### Strain along [001] under uniaxial stress and the uniaxial stress of Zn6WTeN8 (Pm)

This section asks one question. What strain along [001] under uniaxial stress gives Zn6WTeN8 (Pm) a uniaxial stress of -1.6 GPa, within 0.4 GPa? Runs with SevenNet-l3i5 in SevenNet 0.13.0 settle it. The available settings are -2.4, -1.2, +1.2 and +2.4 %. No others can be used.

First, a run at -2.4 %. It gives -3.5 GPa.

The current result is too low. Because more stretching needs more tensile stress, the search turned to -1.2 %, which gave -1.8 GPa.

This matches the target within the tolerance, so the search ends after two runs.